### Searching point defects in crystals that contain selenium for a target maximum gap near the Fermi level

In this example we had 11 point defects in crystals that contain selenium and wanted to find one with a maximum gap near the Fermi level of 0.42 eV, within 0.03 eV. We calculated the maximum gap near the Fermi level with PBEsol in CP2K 2026.2, one candidate at a time. We began by looking up the distance to the site's neighbours of each candidate, which earlier calculations had already provided. These values are collected here.

| candidate | crystal structure | defect | mean distance to neighbours (Å) |
|---|---|---|---|
| Cd4Te3Se | P-43m | I-doped, cell of 32 atoms | 3.097 |
| Bi2SeO2 | I4/mmm | Au-doped, cell of 25 atoms | 2.568 |
| PbSe | rock salt | Ru-doped, cell of 54 atoms | 2.573 |
| Ga2BiSe4 | P4/nnc | Zn-doped, cell of 28 atoms | 2.481 |
| SrCuSeF | P4/nmm | 25% Na | 2.318 |
| Sn2Pb4Te5Se | P3m1 | Ag-doped, cell of 36 atoms | 3.064 |
| Ge4Se3S | – | I-doped, sheet, cell of 32 atoms | 3.060 |
| Zn2TeSe | P-4m2 | 25% Sb | 2.596 |
| Zn2CdSe3 | P3m1 | In-doped, cell of 24 atoms | 2.670 |
| AlCuSe2 | I-42d | 10% Ag | 2.583 |
| Sc2Te2Se | – | 12.5% Ge, sheet | 2.588 |

Our choice was guided by earlier results for point defects in crystals that contain selenium. In those, a larger distance to the site's neighbours had mostly come with a smaller maximum gap near the Fermi level.

The search started with Zn2TeSe with 25% Sb. The calculation gave 0.31 eV. Too low. We moved to a crystal with a smaller distance to the site's neighbours and chose Au-doped Bi2SeO2, at 2.568 Å. Its result was 0.55 eV. The result was above the target. We therefore picked Sc2Te2Se with 12.5% Ge, with a larger distance to the site's neighbours of 2.588 Å, and got 0.41 eV. The value lay within the tolerance, so this crystal was the one, and the search was complete after three runs.